Finding the pressure that gives TiCl2 (CdI2 type) a chosen mean nearest-neighbour distance

The mean nearest-neighbour distance of TiCl2 (CdI2 type) is to be brought to 2.458 Å, within 0.001 Å, by choosing the pressure. PBE+D3(BJ) calculations in the unnamed plane-wave code are used. The possible settings are 0, 0.5, 1 and 1.5 GPa. Values between them were not calculated.

The search starts at 0 GPa. This gives 2.461 Å. So far the value was too high. The search moved to 0.5 GPa because pressure usually brings the atoms closer together. This run gave 2.458 Å. The value is within the tolerance of the target, so the search stopped.